This search targets a volume per atom of 12.48 Å³ (within 0.02 Å³) for ZnIn2SnO6 (P-6m2), varying the pressure. All runs use PET-OMAD-S in UPET 0.3.1. Runs can be performed at 0, 1.5, 3 and 4.5 GPa, but not at any intermediate setting.

The first calculation, at 0 GPa, yields 12.67 Å³. Because pressure lowers the volume per atom, a value that is too high points toward 1.5 GPa. That run gives 12.55 Å³. A straight line through the last two runs reaches the target at about 2.4 GPa. The nearest available setting, 3 GPa, gives 12.43 Å³. We close the search with 3 GPa as the best setting, at 12.43 Å³, though it is outside the tolerance. The target of 12.48 Å³ lies between the results for the neighbours 1.5 GPa and 3 GPa, and a straight line between them meets it at about 2.4 GPa.